So, for TiCrAlC (P3m1): which strain along [0001] under uniaxial stress brings its transverse strain to 0.4 %, to within 0.1 %? We'll work it out with PBEsol, using Quantum ESPRESSO. Keep in mind that the choices are -3, -1.5, +1.5 and +3 %. We can't do a run at any other setting.

We start at +3 % and get -0.6 %. The value so far is too low, and we know that a crystal that is stretched in one direction usually shrinks across it. That points us to -1.5 %, which gives 0.4 %. This is close enough to 0.4 %, within the tolerance, so the search is done after two runs.